From a set of 8 crystals of three elements, a crystal with a minimum direct gap of 1.68 eV, within 0.10 eV, is to be found by successive DD-r2SCANH calculations with the unnamed plane-wave code. The geometries used here were obtained from an earlier relaxation with r2SCAN+D3(BJ).

The candidates are listed below together with their known mean atomic masses.

```
candidate,structure,mean atomic mass (u)
H2Se6C7,P-1,37.3
GaInTe3,Cmc2_1,113.5
GaInS3,Cmc2_1,56.1
HfTiO6,Pm,40.3
H10C15O2,P-1,8.2
HfTiS6,Pm,52.3
H2C7S6,P-1,18.6
ZnH6C2,P2_1/c,10.6
```

Candidates are selected on the basis that, for crystals of three elements, earlier results mostly link a higher mean atomic mass with a smaller minimum direct gap.

A value of 2.34 eV is obtained for H2Se6C7, the first candidate.

The value exceeds the target, so a candidate with a higher mean atomic mass is chosen. For HfTiS6 (52.3 u), 1.62 eV is obtained.

This result is within the tolerance, so this crystal was identified as the one sought.